We search 11 crystals that contain copper for a minimum direct gap of 0.87 eV, within 0.03 eV, calculating one candidate after another with PBE+D3 as implemented in GPAW. The crystal structures had been relaxed beforehand with PBE. For guidance, the table below gives the known mean atomic mass of every candidate.

```
candidate          mean atomic mass (u)
AlInCu2S4 (I-4)                    49.6
CuAgCl2 (P3m1)                     60.6
BaCu2PI (I4mm)                     84.5
CuAgHgI4 (P222)                   125.7
BaCu2PBr (I4mm)                    75.1
GaCuSeS (Cc)                       61.1
LiCuCl2 (P3m1)                     35.3
Li2CuTeS3I (Cm)                    53.5
CuBiS2 (Pnma)                      84.2
CuP2 (P2_1/c)                      41.8
AlInCu2O4 (P-3m1)                  41.6
```

For crystals that contain copper, a higher mean atomic mass has mostly gone along with a smaller minimum direct gap in earlier results. That trend guides which candidate to try.

Our first calculation, for AlInCu2O4, yields 1.22 eV.

Too high, so a higher mean atomic mass is called for. The next choice is GaCuSeS, at 61.1 u, and it yields 0.36 eV.

A straight line through the last two results puts the target at a mean atomic mass of about 49.5 u. Of the remaining candidates, AlInCu2S4 (49.6 u) comes closest, and it gives 0.68 eV.

A linear estimate through the two most recent results gives a mean atomic mass of about 42.8 u. Of the candidates still available, CuP2 lies nearest at 41.8 u, and its result is 0.86 eV.

This is the crystal we were looking for, so the search stops here.